This part of the data set asks at which share of Ti replaced by Hf the density of TiSi2 (Fddd) reaches 5.04 g/cm³, within 0.20 g/cm³. The answer comes from calculations with PBE in Quantum ESPRESSO. The settings covered by the runs are 0, 25, 50, 75 and 100 %. No other settings can be checked with this data.

The first setting tried is 50 %, and the result is 6.13 g/cm³. The result lies above the target. To learn which way to go, a second run is made at 0 %, giving 4.06 g/cm³. Following a straight line through the two most recent runs, the target would be met at roughly 24 %. At 25 %, the nearest setting, the result is 5.14 g/cm³. That lies close enough to the target of 5.04 g/cm³, so no further runs are needed.

Below, the runs described in this section are gathered in one table, kept in the order in which they were made.

\begin{tabular}{lr}
\hline
share replaced (\%) & density (g/cm³) \\
\hline
50 & 6.13 \\
0 & 4.06 \\
25 & 5.14 \\
\hline
\end{tabular}